Selection of a crystal with a given surface energy from a set of films that contain gallium

A surface energy of 2.0 J/m², within 0.1 J/m², is sought among 12 films that contain gallium. For this purpose, the candidates are calculated individually with UPET 0.3.1 at the PET-MAD-S 1.6+D3(BJ) level. The candidates are listed below together with their mean nearest-neighbour distance, taken from earlier calculations.

| candidate | crystal structure | film | mean nearest-neighbour distance (Å) |
|---|---|---|---|
| GaAlAs2(11-20) | P3m1 | 6.0 Å | 2.422 |
| GaIn5P6(10-10) | P31m | 18.7 Å | 2.461 |
| Al2Ga3InSb6(010) | Cm | 19.7 Å | 2.657 |
| GaIn3N4(11-20) | R3m | 8.6 Å | 2.028 |
| GaAl3N4(11-20) | P3m1 | 4.7 Å | 1.824 |
| BaGa2As2(010) | P2_1/c | 15.2 Å | 2.594 |
| Ga3As2P(10-10) | P6_3mc | 3.4 Å | 2.348 |
| GaP(10-10) | wurtzite | 10.0 Å | 2.305 |
| AgGaS2(110) | I-42d | 6.1 Å | 2.279 |
| Al2GaP3(100) | I-4m2 | 3.9 Å | 2.288 |
| Al3GaSb4(11-20) | R3m | 8.8 Å | 2.644 |
| AlGa5P6(010) | Cm | 5.8 Å | 2.323 |

Earlier results for films that contain gallium show that those with a larger mean nearest-neighbour distance mostly have a lower surface energy. This was used to guide the choice of candidates.

The first candidate is GaIn5P6(10-10), for which a surface energy of 0.8 J/m² is obtained. A crystal with a smaller mean nearest-neighbour distance is required because the result lies below the target. GaAl3N4(11-20), with a mean nearest-neighbour distance of 1.824 Å, is calculated next and gives 2.6 J/m². A straight line through the last two results places the target at a mean nearest-neighbour distance of about 2.036 Å. Of the remaining candidates, GaIn3N4(11-20) (2.028 Å) comes closest and gives 1.6 J/m². The search for a crystal with 2.0 J/m² was ended after three runs. The results indicate that such a crystal should have a mean nearest-neighbour distance between 1.824 Å and 2.028 Å, yet the untried candidates all lie outside this range. The closest result is that of GaIn3N4(11-20), 1.6 J/m².